**Matching a prescribed band gap within a set of crystals that contain silicon**

Using the unnamed code with r2SCAN+D3(BJ)-ATM, I determine which of 17 crystals that contain silicon has a band gap of 2.616 eV, to within 0.200 eV, by calculating one candidate after another.

Known values of the formation energy, from earlier calculations, for each candidate:

```
candidate     structure  formation energy (eV/atom)
Zr2SiGeO8         I-4m2                       -3.13
Hf2SiSnO8         I-4m2                       -3.00
ZrTiSi3Ge          C222                       -0.50
TiSiC2              R3m                       -0.24
W2MoSi4Ge2           C2                       -0.18
Sc2SiGeO7            Cm                       -3.13
SiGe4Sn            P3m1                        0.06
TiSiN2O            P2_1                       -1.90
Mg2Zn2SiSnO8       Imm2                       -2.33
CdSiP2            I-42d                       -0.29
SiO2             P3_221                       -3.04
YTaSi2O8          I-4m2                       -3.25
Ga2SiGeO7            Cm                       -2.24
ZrTi2VSi4          Pmmm                       -0.47
NbSi2Bi          P6_3mc                        0.69
SiGeSn2O8          Imm2                       -2.06
W2MoSi6            C222                       -0.36
```

I guide the choice by a trend seen in earlier results for crystals that contain silicon: those with a higher formation energy mostly have a smaller band gap.

For the first candidate, TiSiC2, the result is 1.554 eV. Too low. The next candidate has a lower formation energy: ZrTiSi3Ge (-0.50 eV/atom). The result is 0.000 eV. With ZrTiSi3Ge, the value moved away from the target. This shows that the formation energy is not the only thing that counts. I continue. With the result below the target, I go to a lower formation energy and calculate SiGeSn2O8 (-2.06 eV/atom). It gives 2.618 eV. At 2.618 eV, SiGeSn2O8 meets the target of 2.616 eV. I needed three runs.